Target: a net spin moment per atom of 1.35 μB for Fe2Si (I4/mmm), within 0.02 μB. To get there, the thickness of a film with (001) faces is changed and each run is calculated in VASP with PBEsol. Runs can be done only at 4.4, 8.8, 13.2 and 17.6 Å.

Run 1, at 8.8 Å, yields 1.03 μB.

The value is below the target. To learn the direction, 13.2 Å is tried next and gives 0.96 μB.

The last step went the wrong way. On the other side, at 4.4 Å, the value is 1.35 μB.

That is within the tolerance of the target, so the search stops here.